## Screening films that contain niobium by work function

The question here is which of 9 films that contain niobium has a work function of 4.32 eV, within 0.06 eV. The work function is calculated one candidate at a time with PBE in Quantum ESPRESSO. The mean nearest-neighbour distance of each candidate is already known from earlier calculations and is listed in the table below.

```
candidate      crystal structure    film  mean nearest-neighbour distance (Å)
Nb2GeSe(100)                Imm2   6.9 Å                               2.5722
Nb3Mo4(001)                 C2/m  21.3 Å                               2.7252
Ti3NbN4(100)              I4/mmm  10.7 Å                               2.0893
TaNb3(110)                 Fm-3m   4.7 Å                               2.7053
NbP(11-20)               WC type   6.7 Å                               2.4816
NaNbO2(11-20)           P6_3/mmc   4.5 Å                               2.0175
Ti2NbN3(001)              I4/mmm   6.5 Å                               2.0928
TiNbP2(100)                 Imm2   9.9 Å                               2.4621
NbWSi4(010)                 Cmmm   4.0 Å                               2.5045
```

For films that contain niobium, previous calculations suggest that a larger mean nearest-neighbour distance usually goes together with a larger work function. The search made use of this trend. The search starts with NaNbO2(11-20), which gives 2.73 eV. The result lies below the target, so Nb2GeSe(100) is tried next, as its mean nearest-neighbour distance is larger (2.5722 Å). It gives 4.35 eV. The result is within the tolerance, which means this crystal is the answer, found after two runs.